**Screening crystals of two elements for a target Fermi velocity**

Among 8 crystals of two elements, I looked for one with a Fermi velocity of 9.3 ×10⁵ m/s within 0.3 ×10⁵ m/s, calculating the Fermi velocity with LDA+SOC in VASP for one candidate at a time. Before these calculations, I had relaxed all structures with PBEsol. I list below the mean atomic mass of each candidate, which is known in advance.

```
candidate	mean atomic mass (u)
NaP (P4/mmm)	27
NaSn (P4/mmm)	71
NaSb (P4/mmm)	72
NaBi (P4/mmm)	116
AuW (CsCl type)	190
CuW (CsCl type)	124
IrW (CsCl type)	188
AgW (CsCl type)	146
```

Among crystals of two elements, a higher mean atomic mass has in earlier calculations mostly gone together with a lower Fermi velocity, and I relied on this to choose the next candidate. I began with NaSb and found a Fermi velocity of 10.9 ×10⁵ m/s. This is too high, so I turned to a crystal with a higher mean atomic mass: NaBi, whose mean atomic mass is 116 u. It gave 9.2 ×10⁵ m/s. The crystal thus meets the criterion, and the search was complete after two runs.